### Choosing the share of Mg replaced by Zn for a desired mean nearest-neighbour distance in Mg2TeS (P3m1)

At which share of Mg replaced by Zn does the mean nearest-neighbour distance of Mg2TeS (P3m1) come to 2.48 Å, within 0.01 Å? This is determined here with r2SCAN calculations carried out in the unnamed code. Runs can be carried out only at 0, 33.3, 66.7, 83.3 and 100 %, so the answer has to be found among these settings.

As a starting point, a run at 66.7 % yields 2.45 Å.

The result so far is too low, but with only one point the direction of change is not yet known. A second run at 0 % gives 2.54 Å.

A linear estimate from the last two points puts the target at roughly 44 %. The next run is therefore made at 33.3 %, the nearest available setting, and gives 2.48 Å.

This is within the tolerance, and the search ends here after three runs.